## Matching the lattice parameter c of Ga5Sb2As3 (R3m) to a goal through the pressure

The question here is at which pressure the lattice parameter c of Ga5Sb2As3 (R3m) reaches 50.141 Å, within 0.090 Å. We answer it with PBE calculations in the unnamed code. The available settings are limited to 0, 2, 4 and 6 GPa.

The first calculation is done at 0 GPa. It comes out at 51.465 Å.
Our current value is too high, and pressure usually shortens the lattice parameters. The search therefore moves to 4 GPa, which gives 50.392 Å.
The change helped but fell short, so we continue in the same direction to 6 GPa, which yields 49.964 Å.
The search ends without a match. The target of 50.141 Å falls between the results of the neighbouring settings 4 GPa and 6 GPa, yet both miss it by more than the tolerance. Of the two, 6 GPa comes closest with 49.964 Å. Drawing a straight line between them puts the target at about 5.2 GPa.